## Finding the pressure that gives ZrTaWN3 (P3m1) the wanted lattice parameter a

For ZrTaWN3 (P3m1), the lattice parameter a should come to 3.1065 Å, within 0.0030 Å, and the task is to find the pressure that does this. Calculations are made with r2SCAN in VASP. The setup allows runs at 0, 5, 10 and 20 GPa, with no settings in between or beyond these.

At 0 GPa the result is 3.1395 Å. The value so far is too high. Since pressure usually shortens the lattice parameters, the next run moves to 5 GPa, which gives 3.1233 Å. The straight line through the two latest points crosses the target at roughly 10.2 GPa. At 10 GPa, the nearest setting, the value is 3.1077 Å. With this result inside the tolerance, the search is complete after three runs.